Target: a band gap of 1.115 eV within 0.100 eV. Candidates: 12 crystals of space group P-43m. Calculations: rev-vdW-DF2, CP2K, one at a time. Candidates and their known mean atomic mass:

\begin{tabular}{lr}
\hline
candidate & mean atomic mass (u) \\
\hline
Zn4Se3S & 66.3 \\
Hg4Se3S & 133.9 \\
GaIn3Sb4 & 112.7 \\
AlB3N4 & 14.4 \\
Zn3CdTe4 & 102.4 \\
Mg4Se3S & 45.8 \\
Al4As3P & 45.5 \\
Al3BN4 & 18.5 \\
Mg3PbSe4 & 74.5 \\
Al4Sb3N & 60.9 \\
Al4AsP3 & 34.5 \\
Zn4SeS3 & 54.6 \\
\hline
\end{tabular}

Among crystals of space group P-43m, a higher mean atomic mass has mostly gone with a smaller band gap in earlier results. The choice of candidate follows this trend.

The first candidate is Mg4Se3S. Its band gap: 2.353 eV. The result exceeds the target. Next: Mg3PbSe4, whose mean atomic mass is higher (74.5 u). Result: 1.145 eV. Mg3PbSe4 meets the target with 1.145 eV, after two runs.